WMo3 (P2/m): locating a target density as a function of strain along [100] under uniaxial stress

For WMo3 (P2/m), the strain along [100] under uniaxial stress yielding a density of 12.236 g/cm³ to within 0.010 g/cm³ is sought. EAM calculations with LAMMPS are used for this purpose. Only the settings 0, +1.5, +3 and +4.5 % were accessible to the calculations.

The search is started at +1.5 %, where 12.364 g/cm³ is obtained. +4.5 % was tried next, because the value so far was too high and stretching a crystal usually lowers its density. It gave 12.237 g/cm³. This result is within the tolerance, so the search was concluded.